Which of 11 crystals that contain indium has a band gap of 3.026 eV, within 0.100 eV? The band gap is calculated with r2SCAN+D3(BJ) in the unnamed code, one candidate at a time. Prior to these calculations, r2SCAN was used to relax the structures. For guidance, the known mean atomic mass of each candidate appears in the following table.

```
candidate     structure  mean atomic mass (u)
ScInO3               Cm                    42
In5Sb2P3            R3m                    91
In5Bi2AsP2           Cm                   113
Al2GaInSbAs3         P1                    73
In5P3N2             R3m                    70
Ga2In4As3P3          Cm                    76
Sc2GaIn2N5         C2/m                    46
Al2GaInO6            Cm                    33
Al2GaInSbAs3         Cm                    73
Ga3In4AsP6           Cm                    66
In5AsP2N2            Cm                    74
```

The choice is guided by earlier results for crystals that contain indium: where the mean atomic mass is higher, the band gap is mostly smaller.

Starting with In5P3N2 gives 0.000 eV.

Below target, so the search moves to a lower mean atomic mass: Al2GaInO6 at 33 u gives 3.215 eV.

Linear estimate: a mean atomic mass near 35 u. The closest remaining candidate is ScInO3 at 42 u, which yields 3.066 eV.

With a result matching 3.026 eV, this crystal is the one looked for. It took three runs.